Using PBE in CP2K 2026.2, we calculate the mean nearest-neighbour distance of 12 crystals of four elements one at a time until one comes to 1.9695 Å, within 0.0200 Å.

For every candidate we already know the mean atomic mass, given in the following table.

| candidate | structure | mean atomic mass (u) |
|---|---|---|
| Y2HfTiO7 | Cm | 47 |
| Ba2CaHf3O9 | Amm2 | 66 |
| ZnPbSbP | Pmm2 | 106 |
| Hf2TiN2O | I4/mmm | 75 |
| Co2Ni2SiGe | Pm | 56 |
| SrRu2PbO6 | Imm2 | 59 |
| RbYTeO | Pmm2 | 79 |
| MgAlInO4 | R3m | 33 |
| AlGa3InAs5 | Imm2 | 73 |
| Zr2HfNbSe8 | Pmm2 | 90 |
| MgGeAsP | I2_12_12_1 | 51 |
| MgCdGe2O6 | R3 | 38 |

To choose the next candidate, we rely on a trend seen in earlier results for crystals of four elements: a higher mean atomic mass mostly comes with a larger mean nearest-neighbour distance. ZnPbSbP goes first, with a mean nearest-neighbour distance of 2.5711 Å. The result is above the target, so we pick a crystal with a lower mean atomic mass. Co2Ni2SiGe, at 56 u, gives 2.3306 Å. Too high, so we move to a lower mean atomic mass and try MgAlInO4 (33 u). Its result is 1.9670 Å. This is the crystal we were looking for, and the search ends here.